## Search over share of W replaced by Ta for a target lattice parameter a in W (bcc)

This search looks for the share of W replaced by Ta at which W (bcc) has a lattice parameter a of 3.18 Å, within 0.01 Å. Each run uses LDA in ABINIT 10.8.3. Runs are available only at 0, 25, 50, 75 and 100 %.

Run one is at 75 % and gives 3.21 Å. The value is above the target. The direction is not yet known. A second run at 100 % gives 3.25 Å.

From a straight line through the last two runs, the target lies at about 56 %. At 50 %, the nearest setting, the result is 3.18 Å. The target of 3.18 Å is reached within the tolerance. The search ends here after three runs.